Looking among crystals that contain tungsten for a set bulk modulus

Of 9 crystals that contain tungsten, one is sought whose bulk modulus is 65.20 GPa, within 1.00 GPa. Runs use PBE+D3(BJ) in GPAW 26.7.0, one candidate after another.

Each candidate has a known formation energy from earlier calculations. They are as follows.

| candidate | formation energy (eV/atom) |
|---|---|
| NbWSe2S2 (P3m1) | -0.88 |
| W2TeS3 (Pmc2_1) | -0.72 |
| WSe2 (P6_3/mmc) | -0.56 |
| WMo3S8 (P-6m2) | -1.01 |
| WSeS (P-6m2) | -0.75 |
| WMoO4 (P-6m2) | -1.90 |
| WMoSe3S (Cm) | -0.72 |
| Cu2WSe2S2 (P2) | -0.34 |
| Cu2WSe2S2 (Fmm2) | -0.35 |

Earlier results suggest a rule for crystals that contain tungsten. Those with a higher formation energy mostly show a lower bulk modulus, and the next candidate is picked accordingly.

Starting with NbWSe2S2, the result is 58.63 GPa.

That is too low, so next comes a crystal with a lower formation energy: WMo3S8, at -1.01 eV/atom. It gives 62.99 GPa.

Since the value is too low, WMoO4 is chosen for its lower formation energy of -1.90 eV/atom. Its result is 107.30 GPa.

The search ended without a match. The results so far and the rule guiding the search put the formation energy of the wanted crystal between -1.90 eV/atom and -1.01 eV/atom. No untried candidate falls in that range. The closest result was that of WMo3S8, at 62.99 GPa.